## Finding the pressure at which SnSiO4 (F-43m) reaches a target lattice parameter a

In this exercise, we look for the pressure at which SnSiO4 (F-43m) has a lattice parameter a of 8.0935 Å, to within 0.0030 Å. The calculations use rigid-ion Morse in LAMMPS 22 Jul 2025. The available runs cover 0, 0.5, 1, 1.5 and 2 GPa, and no other settings.

The calculation at 1.5 GPa comes out at 8.1068 Å. So far the value is too high. Since pressure usually shortens the lattice parameters, the next run uses 2 GPa, which gives 8.0939 Å. This lies within the tolerance of the target, so no further runs are needed.